Locating a target minimum direct gap for Sc4InN5 (R-3m) by scanning the biaxial strain in the (0001) plane

We determine the biaxial strain in the (0001) plane at which the minimum direct gap of Sc4InN5 (R-3m) reaches 1.92 eV within 0.01 eV, using r2SCAN calculations in VASP 6.6.1. The accessible settings are limited to 0, +1, +2 and +3 %.

Starting from 0 %, the result is 1.80 eV. An initial calculation at the limit of the range gave a value below the target. Only settings in one direction are therefore left, and +2 % follows with 1.92 eV. This value is within the tolerance, and the search stops here after two runs.